The goal is the biaxial strain in the (0001) plane that brings the minimum direct gap of MoSeS (P-6m2) to 0.843 eV, within 0.020 eV. We calculate with vdW-DF-C09 in SIESTA 5.4.2. The data set contains runs at 0, +1, +2 and +3 % only.

A first run at 0 % returns 0.963 eV. A value that is too high at the outermost setting leaves only one direction open. The search therefore tries +1 % next and obtains 0.846 eV. The target, 0.843 eV, is reached within the tolerance, and the search stops.